# Searching over share of Se replaced by S for a target lattice parameter a in PbSe (rock salt)

Here we search for one setting. What share of Se replaced by S brings the lattice parameter a of PbSe (rock salt) to 6.0918 Å? We accept any result within 0.0100 Å. The runs use SevenNet 0.13.0 with SevenNet-0. Our choice is limited to 0, 25, 50, 75 and 100 %. Any other setting is outside what we can compute.

Our starting point is 100 %. There the value is 6.0104 Å. We started at the extreme setting. The value was too low. So we can only move in one direction, and 75 % comes next. It gives 6.0622 Å. A linear estimate from the last two runs puts the target near 61 %. We take the closest setting we have, 50 %. The result is 6.1140 Å. No setting reaches the target. The target of 6.0918 Å lies between the results for 50 % and 75 %, which are neighbours, but neither is within the tolerance. The closest is 50 %, with 6.1140 Å. A straight line between the two results reaches the target at about 61 %.

All runs are collected in the following table. They appear in the order in which they were done.

```
share replaced (%)   a (Å)
100                 6.0104
75                  6.0622
50                  6.1140
```